Among 14 crystals that contain carbon, one with a minimum direct gap of 0.600 eV, within 0.090 eV, is wanted. The calculations are done with PBE in FLEUR, candidate by candidate.

Here are the candidates with their mean atomic mass, which is known in advance.

```
candidate    structure  mean atomic mass (u)
TiSiC2             R3m                  25.0
SiC           wurtzite                  20.0
Ti2Si3C5          P3m1                  24.0
Sc2CO              R3m                  29.5
TaGaC2          P6_3mc                  68.7
TiC        zinc blende                  29.9
SiPbC2           P-4m2                  64.8
ZrCdSeC           P3m1                  73.7
Si4SnC5           P3m1                  29.1
Si3SnC4           P3m1                  31.4
SnC        zinc blende                  65.4
SiCO4             Cmmm                  17.3
SiPbC2           I-42d                  64.8
MgB2C2           P-3m1                  14.0
```

Among crystals that contain carbon, earlier results suggest that the minimum direct gap is mostly smaller when the mean atomic mass is higher. The search makes use of this trend.

First, we calculate MgB2C2. The result is 2.858 eV. The value lies above the target. We therefore choose a crystal with a higher mean atomic mass, namely SnC (65.4 u), which gives 0.624 eV. This result meets the tolerance, so this crystal is the one we wanted.